# Selection from crystals that contain germanium by transverse speed of sound

Among 15 crystals that contain germanium, a crystal with a transverse speed of sound of 4.369 km/s within 0.100 km/s is sought. The candidates are calculated one after another with PET-MAD-S 1.6 in UPET. The table below lists the known mean atomic mass of each candidate.

```
candidate         mean atomic mass (u)
MgGeN2 (P3m1)                       31
TaRuGe (P4/nmm)                    118
Ge5Pb3 (R3m)                       123
Si3Ge5Pb2 (C2)                      86
TiW3Ge8 (Pm)                        98
GePb5C4 (Imm2)                     116
GeSn (NiAs type)                    96
HfSiGe3SnN8 (Pm)                    47
ZrTaSi2Ge2 (C2)                     79
Mg8SiGe3 (Pm-3m)                    37
TiMoGe2 (P4mm)                      72
Ta3V3GaGe (R3)                     105
MgCu2GeTe4 (I-4)                    92
Mg4SiGe (P4/nmm)                    33
Cu2GeSe2S (Imm2)                    65
```

For crystals that contain germanium, it is known from earlier results that the transverse speed of sound is mostly lower where the mean atomic mass is higher. This relation served as a guide in the search.

The first candidate is Ge5Pb3, for which a transverse speed of sound of 1.325 km/s is obtained.

To raise the result, a crystal with a lower mean atomic mass is selected: MgGeN2 (31 u). Its calculation yields 4.393 km/s.

The target of 4.369 km/s is reached within the tolerance, and the search was completed after two runs with this crystal.